A worked search: band gap across crystals that contain tin

The task is to find which of 13 crystals that contain tin has a band gap of 3.6 eV, within 0.1 eV. We shall calculate the band gap with PBE in CP2K, taking one candidate after another. The crystal structures used here had already been relaxed with r2SCAN, which is a different method. The table below lists the mean atomic mass of each candidate, which is already known.

| candidate | mean atomic mass (u) |
|---|---|
| Sr2TiSnO6 (Pmm2) | 43.78 |
| MgSiSnO5 (Amm2) | 31.39 |
| Si2GeSnO8 (P3) | 31.29 |
| ZrSiGeSnO8 (Pmmm) | 36.55 |
| Si2Ge2SnC (I-4m2) | 55.36 |
| SrNb2SnO6 (P4/mmm) | 48.81 |
| La2SnPbO6 (P4/mmm) | 69.97 |
| Zn2CdSn3Se3S3 (P31m) | 77.70 |
| Ge2SnPb2C (I-4m2) | 115.06 |
| TiSnPb2O6 (P4/mmm) | 67.70 |
| GeSn4PbTe6 (C2/m) | 126.69 |
| SrSn2PbO6 (P4/mmm) | 62.82 |
| Si6GeSnO16 (C2) | 25.66 |

In earlier results for crystals that contain tin, the mean atomic mass and the band gap mostly move in opposite directions, with a higher mean atomic mass going with a smaller band gap. This tells us which candidate to pick. First, Si2Ge2SnC: the calculation gives 0.0 eV. Since the value is too low, we look for a lower mean atomic mass. Si6GeSnO16 has 25.66 u, and its result is 4.2 eV. A linear estimate from the last two results suggests a mean atomic mass of about 29.90 u. Among those left, Si2GeSnO8 is nearest at 31.29 u. Its result is 3.6 eV. That is close enough to the target of 3.6 eV, so the search ends with this crystal.